At which strain along [010] under uniaxial stress does the volume per atom of W4Se5S3 (Cm) reach 18.82 Å³, give or take 0.04 Å³? Calculations with PBE+D3(BJ) in GPAW 26.7.0 can answer that. The possible settings are -3, -1.5, 0, +1.5 and +3 %. Runs at other values are not an option.

The first run, at -1.5 %, gives 18.72 Å³. Physics gives a clear hint here, since stretching a crystal usually gives it more volume. As the value so far is too low, the next step is +1.5 %, which yields 19.09 Å³. A linear estimate from the last two runs points to about -0.7 %. The nearest setting we can use is 0 %, and it gives 18.91 Å³. The target of 18.82 Å³ turns out to lie in a gap between two neighbouring settings, -1.5 % and 0 %. Neither result is within the tolerance, so no setting qualifies. The closer one is 0 %, with 18.91 Å³, and a straight-line estimate between them places the target at about -0.7 %.

The following table gathers the runs from start to finish, in the order they were made.

<table>
<tr><th>strain (%)</th><th>volume per atom (Å³)</th></tr>
<tr><td>-1.5</td><td>18.72</td></tr>
<tr><td>1.5</td><td>19.09</td></tr>
<tr><td>0</td><td>18.91</td></tr>
</table>